At which strain along [100] under uniaxial stress does the band gap of Ga4As3P (Amm2) come to 0.357 eV? The tolerance is 0.010 eV. To answer this, I ran PBEsol calculations in GPAW. The crystal structures had been relaxed with PBE before these calculations. The set of possible settings is 0, +1.2, +2.4 and +3.6 %, and no others can be run.

I started at 0 %. This gives 0.435 eV. A value above the target at the end of the range leaves only one direction open. The run with +1.2 % comes next and gives 0.363 eV. This result is within the tolerance of the target. The search ends here.